The task is to find, among 8 crystals that contain lithium, a crystal with a band gap of 3.37 eV within 0.20 eV. We calculate one candidate after another with HSE06, using VASP 6.6.1. The calculations use crystal structures that we relax beforehand with PBE.

For every candidate, the mean atomic mass is already known. The table shows these values.

| candidate | structure | mean atomic mass (u) |
|---|---|---|
| NaLiTe2 | P6_3/mmc | 71.3 |
| Li2CuTeS3I | Cm | 53.5 |
| Li4Mn3FeAs4O16 | Pm | 28.7 |
| LiRhO2 | R-3m | 35.5 |
| LiInTe2 | P3m1 | 94.2 |
| Li3AuO3 | P4_2/mnm | 38.0 |
| Li2CO3 | C2/c | 12.3 |
| LiLaHf3PbO9 | P3m1 | 68.8 |

Earlier results for crystals that contain lithium show that those with a higher mean atomic mass mostly have a smaller band gap. I use this to guide the choice. We begin the search with NaLiTe2. Its band gap comes out as 0.62 eV. Because the result is too low, we move to a lower mean atomic mass and choose Li3AuO3 (38.0 u). Its result is 3.49 eV. That is close enough to 3.37 eV, and the search ends with this crystal.